We sought the biaxial strain in the (100) plane at which the mean nearest-neighbour distance of NbAl4Ag2Mo (Pmm2) reaches 2.7216 Å, within 0.0010 Å, using PET-MAD-S 1.6 calculations in UPET. Runs can be carried out only at -2.4, -1.6, -0.8 and 0 %, with no intermediate settings.

The search starts at 0 % with a result of 2.7492 Å. With the current value too high, the choice of the next setting follows from the fact that stretching a crystal usually moves its atoms apart. Accordingly, −0.8 % is calculated next and yields 2.7404 Å. From a straight line through the last two points, the target should lie at roughly −2.51 %. The run at −2.4 %, the nearest setting available, yields 2.7222 Å. The value is within the tolerance, which ends the search.